**Protocol: the biaxial strain in the (001) plane needed for a target mean nearest-neighbour distance of SiGe2Sn (Fmm2)**

Aim: the biaxial strain in the (001) plane that brings the mean nearest-neighbour distance of SiGe2Sn (Fmm2) to 2.5225 Å, within 0.0010 Å. Method: optB88-vdW in CP2K 2026.2. The set of settings I can compute is fixed to 0, +1, +2 and +3 %, and no other setting can be checked.

I begin with a run at 0 % and obtain 2.4986 Å. So far the value is too low. It is known that stretching a crystal usually moves its atoms apart. I therefore choose +1 % as the next setting and obtain 2.5066 Å.

Drawing a straight line through the last two runs puts the target at roughly +3.0 %. I take +3 %, the nearest available, and get 2.5226 Å. That meets the target of 2.5225 Å within the tolerance, and the search ends after three runs.